We calculate the density of states near the Fermi level of 11 crystals that contain titanium with rev-vdW-DF2 in Quantum ESPRESSO, one candidate at a time, until one comes within 0.020 states/eV per atom of 0.331 states/eV per atom. Structure relaxation was done in an earlier step, using PBEsol. Each candidate's mean atomic mass is available from the outset and is listed below.

```
candidate         mean atomic mass (u)
TiW2 (CdI2 type)                 138.5
Hf2TiNbN4 (Pmmm)                  69.2
Zr2TiNbN4 (Pmmm)                  47.4
Ti4WN5 (Immm)                     44.5
Ti2Al5W (Pmm2)                    51.8
ZrTiMoSi6 (P2)                    44.8
Ti2VC3 (Immm)                     30.5
Ti4VN5 (Immm)                     31.2
TiNbMo2 (Imm2)                    83.2
Ti2NbAl5 (Pmm2)                   40.4
TiNbMo2N4 (Pmmm)                  48.6
```

The search draws on a trend seen in earlier results for crystals that contain titanium: a higher mean atomic mass mostly comes with a higher density of states near the Fermi level.

1. First up is Ti4WN5. The calculation gives a density of states near the Fermi level of 0.441 states/eV per atom.
2. We need to come down, so we try Ti2VC3, whose mean atomic mass of 30.5 u is lower. The calculation gives 0.333 states/eV per atom.

Since the value is within the tolerance, this is the crystal the search was meant to find.